For Zn2BeS3 (P3m1), the biaxial strain in the (10-10) plane that gives a lattice thermal conductivity at 300 K of 23.4 W/(m K) within 0.4 W/(m K) is determined with PBEsol, using VASP 6.6.1. Calculations can be carried out at 0, +1, +2 and +3 % and at no other settings.

A value of 15.5 W/(m K) results from the initial run at +3 %. The first run was made at one end of the available settings, and its value was too low. Only settings on one side remain, so +1 % was run next. It gave 20.8 W/(m K). A linear estimate from the last two runs places the target at about 0.0 %. The run is made at 0 %, the nearest available setting, and gives 23.2 W/(m K). The tolerance is met, and the search is concluded after three runs.